The task: among 15 crystals of space group Cmmm, find one whose mean nearest-neighbour distance is 2.5097 Å, within 0.0300 Å. We run r2SCAN in VASP for one crystal at a time.

We do not need to calculate the mean atomic mass. It is known for all candidates:

```
candidate,mean atomic mass (u)
TaSbO5,55
Al4CuAgPt2,84
MoSi,62
Ti2Al6CuPt3,76
NaSrTa2O6,57
Si2GeSnO8,31
Ba3ZrNb2O9,56
TaInO4,60
La2YAl3O9,39
MgZn4CdO6,41
Ta2CuRu,132
V2AlB2,30
Sc2AlInN4,36
MgBi2O6,60
Ba3Zr2HfO9,61
```

We can lean on earlier results for crystals of space group Cmmm. In those, crystals with a higher mean atomic mass mostly had a larger mean nearest-neighbour distance. The choice follows this trend.

We begin with Ba3ZrNb2O9 and get 2.2211 Å. This is too low, so we go to a crystal with a higher mean atomic mass. That is Al4CuAgPt2, with 84 u. Its result is 2.6231 Å. From the last two results, a straight line points to a mean atomic mass of roughly 76 u. We take Ti2Al6CuPt3, with 76 u, as the closest. It gives 2.7006 Å. This is further from the target than before, even though Ti2Al6CuPt3 was chosen by the rule of thumb. Clearly the mean atomic mass is not the only thing that matters. We keep going. We are above the target. So we look for a lower mean atomic mass. TaInO4, at 60 u, gives 2.0078 Å. A linear estimate through the last two points gives a mean atomic mass of about 72 u. Among the remaining crystals, MoSi is nearest (62 u). We get 2.5248 Å. The search is over after five runs: this crystal is the one we were looking for.